### Finding the pressure that gives HgS (rock salt) a chosen volume per atom

Using PBEsol in the unnamed plane-wave code, I searched for the pressure at which HgS (rock salt) has a volume per atom of 16.89 Å³, with a tolerance of 0.20 Å³. In practice, runs were possible at the following settings and no others: -2, -1, 0, 0.9, 2.1, 4.5, 9, 15 and 22.5 GPa.

The first run, at 0 GPa, gives 20.25 Å³. It is known that pressure lowers the volume per atom. As the result up to this point was too high, this pointed towards 2.1 GPa, which gave 19.77 Å³.

A linear estimate from the last two runs puts the target at roughly 14.70 GPa, so the next run was at 15 GPa, the closest setting available. It gives 17.76 Å³. A linear estimate based on the last two runs gives about 20.58 GPa. The nearest available setting is 22.5 GPa, and there the result is 16.98 Å³. This is within the tolerance, so the search ended here.